## Finding the pressure that gives TiSnPb2O6 (Fm-3m) a chosen volume per atom

In this example we want to find the pressure at which the volume per atom of TiSnPb2O6 (Fm-3m) comes to 12.556 Å³, within 0.020 Å³. We answer this with calculations using PBEsol in the unnamed code. Only 0, 1.5, 3, 4.5 and 6 GPa are available as settings for the runs, and any answer must be chosen from among them.

Our first calculation, at 0 GPa, yields 12.759 Å³. With a value that is too high, we can use what physics tells us to pick the next setting. In this case pressure lowers the volume per atom, which points toward 1.5 GPa, and that setting gives 12.654 Å³. If we draw a straight line through the two most recent results, it meets the target near 2.9 GPa. We therefore run at 3 GPa, the closest available setting, and get 12.552 Å³. That result is close enough to the target, 12.556 Å³, and the search ends after three runs.

For reference, here are all of these runs again, in the order they were made.

```
pressure (GPa)  volume per atom (Å³)
0                             12.759
1.5                           12.654
3                             12.552
```